Selection from crystals of space group C2/m by shear modulus

The shear modulus was to come to 30.3 GPa, within 6.0 GPa, for one of 11 crystals of space group C2/m. The candidates were calculated singly with r2SCAN+D3(BJ) in the unnamed code. The table below lists the mean nearest-neighbour distance of each candidate, taken from earlier calculations.

```
candidate    mean nearest-neighbour distance (Å)
Hg3Bi2S2Cl8                                2.586
MgCdCl4                                    2.534
AsPTe3                                     2.774
CdHgCl4                                    2.649
Sc4AlGaN6                                  2.133
ZrHf2Te2S4                                 2.611
Al2Ga3InN6                                 2.040
ZrHf2Se2S4                                 2.568
HfPtS4                                     2.438
NbMoS4                                     2.418
SbAsTe3                                    2.895
```

Among crystals of space group C2/m, earlier results had shown that the shear modulus was mostly lower where the mean nearest-neighbour distance was larger. The candidates were picked with this in mind.

1. First, SbAsTe3 was calculated: 19.9 GPa.
2. Being too low, the result pointed to a smaller mean nearest-neighbour distance. AsPTe3 (2.774 Å) was calculated next and gave 23.3 GPa.
3. A straight line through the last two results put the target at a mean nearest-neighbour distance of about 2.525 Å. Of the candidates left, MgCdCl4 came nearest, at 2.534 Å, and gave 12.4 GPa.
4. With MgCdCl4, the result moved away from the target despite its mean nearest-neighbour distance. The rule of thumb did not hold here, and the search went on. Being too low, the result pointed to a smaller mean nearest-neighbour distance. HfPtS4 (2.438 Å) was calculated next and gave 19.5 GPa.
5. The value was below the target. A smaller mean nearest-neighbour distance was needed, and NbMoS4, at 2.418 Å, gave 33.7 GPa.

This one fell within the tolerance and was taken as the result of the search for 30.3 GPa.